## Screening crystals that contain ruthenium by density of states near the Fermi level

Which of 12 crystals that contain ruthenium has a density of states near the Fermi level of 0.27 states/eV per atom, within 0.04 states/eV per atom? I worked through them one at a time with r2SCAN calculations in GPAW. I collected the mean nearest-neighbour distance of the candidates from earlier calculations in this table:

```
candidate    structure  mean nearest-neighbour distance (Å)
AgRu         CsCl type                               2.7109
Al2NiRu        Heusler                               2.5359
RuAs              Pnma                               2.4502
TiTa2Ru3        P4/mmm                               2.6988
CoRu2W          P4/mmm                               2.6522
NiCuRu            Imm2                               2.5324
Co2RuSi6         P-3m1                               2.2936
Al4NiCuRhRu       Pmm2                               2.5355
RhRu             P-3m1                               2.6483
Nb3RuCN2          I4mm                               2.1454
IrRu5WMo          Amm2                               2.6805
SrRuO3          I4/mcm                               2.0987
```

In earlier results for crystals that contain ruthenium, the ones with a larger mean nearest-neighbour distance mostly had a higher density of states near the Fermi level, which is what I used here.

For Nb3RuCN2, my first candidate, the density of states near the Fermi level is 0.54 states/eV per atom.

With the value too high, the next candidate is SrRuO3, with a smaller mean nearest-neighbour distance (2.0987 Å). It yields 0.25 states/eV per atom.

This crystal is the one I was searching for.